We search 12 crystals of space group P-3m1 that contain tellurium for a lattice parameter a of 4.0854 Å, within 0.0400 Å. Each candidate needs its own calculation. These use PBE+D3(BJ) in the unnamed plane-wave code. The following table gives the known mean atomic mass of every candidate.

| candidate | mean atomic mass (u) |
|---|---|
| Ga4Te3Se | 93 |
| HfTiTe4 | 123 |
| Ti3Te2O4 | 51 |
| Bi3Te2O | 150 |
| Bi3Te2Se | 160 |
| Re2TeSe3 | 123 |
| V2Te3Se | 94 |
| MoTeSe | 101 |
| ZrHf2VTe8 | 127 |
| Zr2Te3Se | 107 |
| Pt2SnTe6 | 142 |
| Bi3Te2S | 152 |

Among crystals of space group P-3m1 that contain tellurium, a higher mean atomic mass mostly goes with a larger lattice parameter a. This is known from earlier results. It guides the choice of candidates. The first candidate is Bi3Te2S. Its lattice parameter a comes out as 4.3203 Å. Too high. We move to a lower mean atomic mass and choose ZrHf2VTe8 (127 u). The result is 3.8258 Å. The last two results give a linear estimate. The target should lie at a mean atomic mass of about 140 u. Among those left, Pt2SnTe6 is closest at 142 u. It yields 4.0906 Å. The value agrees with 4.0854 Å within the tolerance. So this crystal is the one we wanted.